## Searching crystals that contain gallium for a target band gap

Among 10 crystals that contain gallium, we look for a band gap of 1.35 eV, give or take 0.05 eV. The candidates are calculated one after another using LDA in SIESTA. We took structures that had already been relaxed with PBEsol.

The table below gives the known mean atomic mass of each candidate.

\begin{tabular}{lr}
\hline
candidate & mean atomic mass (u) \\
\hline
AlGa (CsCl type) & 48.35 \\
ScGaN2 (R-3m) & 35.67 \\
Ga2InC2 (I4/mmm) & 55.66 \\
Al2GaSb3 (Cm) & 81.49 \\
ScGaO3 (R32) & 32.54 \\
Sc4GaInN6 (Pm) & 37.37 \\
AlGaNi4Re2 (C2/m) & 87.99 \\
NbGaNi2 (Heusler) & 70.00 \\
Ga2CdSe4 (I-4) & 81.11 \\
GaCdSe2Br (P2/m) & 84.00 \\
\hline
\end{tabular}

Earlier results for crystals that contain gallium show that those with a higher mean atomic mass mostly have a smaller band gap. We use this to guide the choice. For ScGaO3, the first candidate, we obtain 3.84 eV. With the result above the target, the next choice is Ga2CdSe4, which has a higher mean atomic mass of 81.11 u. Its result is 1.34 eV. That is a hit: Ga2CdSe4 gives 1.34 eV, close enough to 1.35 eV, found after two runs.